In5Bi3 (I4/mcm): adjusting pressure to reach a set lattice parameter c

Task: find the pressure at which the lattice parameter c of In5Bi3 (I4/mcm) reaches 12.7913 Å, within 0.0400 Å. Calculations with PBE in CP2K 2026.2 answer this. The available settings are 0, 1, 2 and 4 GPa, and nothing in between can be run.

Starting at 0 GPa yields 13.5006 Å.

The value so far is too high. Since pressure usually shortens the lattice parameters, the next setting is 2 GPa. It gives 13.0461 Å.

By a linear estimate, the target lies near 3.1 GPa. The next run uses the nearest setting, 4 GPa, and returns 12.7829 Å.

That is within the tolerance of the target, so the search ends.